# Selection from crystals of space group Pm-3m that contain carbon on the basis of Debye temperature

We require a crystal, from 11 crystals of space group Pm-3m that contain carbon, whose Debye temperature is 777.2 K (tolerance 20.0 K). Each candidate is calculated in turn with VASP 6.6.1 at the PBEsol level.

The volume per atom of each candidate is known from earlier calculations and is listed below.

```
candidate  volume per atom (Å³)
Y3SnC                    22.572
NbV3C4                    9.407
Sc3AlC                   17.879
HfV3C4                    9.683
Hf3TiC4                  11.708
Lu3InC                   21.025
Zr3TiC4                  12.118
Ti3AuC                   14.133
Fe3SnC                   10.862
Zr3VC4                   11.831
AlFe3C                   10.234
```

Earlier results for crystals of space group Pm-3m that contain carbon show that those with a larger volume per atom mostly have a lower Debye temperature. This guides the choice of candidates.

We began with Zr3TiC4, which gives 741.9 K.

This is below the target, so a crystal with a smaller volume per atom was chosen next: Hf3TiC4, whose volume per atom is 11.708 Å³. It gives 591.5 K.

Hf3TiC4 went the wrong way, against the expected trend. Evidently the volume per atom does not decide the matter alone. Next comes NbV3C4, chosen for its smaller volume per atom of 9.407 Å³ because the last result was too low, and it yields 915.5 K.

The straight line through the two latest results meets the target at a volume per atom of about 10.389 Å³. Among the remaining crystals AlFe3C, with 10.234 Å³, is closest, and its result is 615.3 K.

The last two results, joined by a straight line, point to a volume per atom of about 9.788 Å³. HfV3C4, with 9.683 Å³, is the closest remaining candidate and gives 772.3 K.

The result lies within tolerance of the target of 777.2 K, so the search closes with this crystal.